### Which of the crystals with the fluorite structure has the wanted minimum direct gap

Target minimum direct gap: 8.0 eV, within 0.2 eV. Candidates: 9 crystals with the fluorite structure. Calculated one by one, G0W0@PBE, VASP 6.6.1. Geometry came from an earlier relaxation with PBEsol, not with the method used here.

Each candidate's mean atomic mass is already available. Here it is.

```
candidate  mean atomic mass (u)
SrCl2                     52.84
BaF2                      58.44
SrF2                      41.87
BeF2                      15.67
BaCl2                     69.41
CaF2                      26.02
CdF2                      50.14
MgF2                      20.77
ZrO2                      41.07
```

Earlier results on crystals with the fluorite structure: as the mean atomic mass rises, the minimum direct gap mostly falls. A higher mean atomic mass usually means a smaller minimum direct gap. This guides which candidate to try.

First candidate: SrF2. Minimum direct gap: 10.3 eV.

Over target, so higher mean atomic mass next. Candidate BaF2, mean atomic mass 58.44 u. Result: 9.8 eV.

The value is too high. With a higher mean atomic mass of 69.41 u, BaCl2 is next and gives 8.0 eV.

So this crystal meets the target of 8.0 eV. Search finished after three runs.